### A crystal with a chosen effective electron mass among crystals that contain chlorine

The task is to find which of 11 crystals that contain chlorine has an effective electron mass of 0.34 mₑ, to within 0.02 mₑ. We work through the candidates one by one. The calculations use PBE in ABINIT. The crystal structures were relaxed with PBEsol before these calculations.

The following table gives the band gap of every candidate, taken from earlier calculations.

| candidate | structure | band gap (eV) |
|---|---|---|
| CuAgCl2 | P-4m2 | 0.399 |
| Ca3PCl3 | Pm-3m | 1.726 |
| Na6BrClO2 | Fm-3m | 2.070 |
| CsKPb2Cl6 | P4/mmm | 1.973 |
| LuCuNCl | P3m1 | 1.582 |
| Cs2LiGaCl6 | R-3m | 3.141 |
| Li5AgCl6 | P-3m1 | 3.391 |
| Na3ClO | Pm-3m | 2.150 |
| CsKInAgCl6 | F-43m | 0.898 |
| CsPbBrCl2 | Pmn2_1 | 3.108 |
| CsInCl4 | P4_2/nmc | 3.829 |

For crystals that contain chlorine, earlier results show that the band gap and the effective electron mass mostly rise together. So a larger band gap points to a larger effective electron mass. I chose candidates with this in mind.

For CsKPb2Cl6, the first candidate, we get 0.27 mₑ.

The result is below the target. The next candidate should have a larger band gap. We choose Na3ClO, at 2.150 eV. It gives 0.36 mₑ.

This is within the tolerance. So this crystal is the one, found after two runs.